The question is which strain along [010] under uniaxial stress brings the uniaxial stress of Ta2O5 (Cmmm) to 2.406 GPa within 0.500 GPa. It is answered by runs with PET-OMAD-S in UPET. Runs are possible only at -2, -1, +1 and +2 %.

The search starts at −1 %. The result is −2.506 GPa. So far the value is too low. It is known that more stretching needs more tensile stress. This points to +1 % as the next setting. The result is 2.468 GPa. This lies within the tolerance. The search ends after two runs. For exactly 2.406 GPa, interpolation between the runs gives about +0.98 %.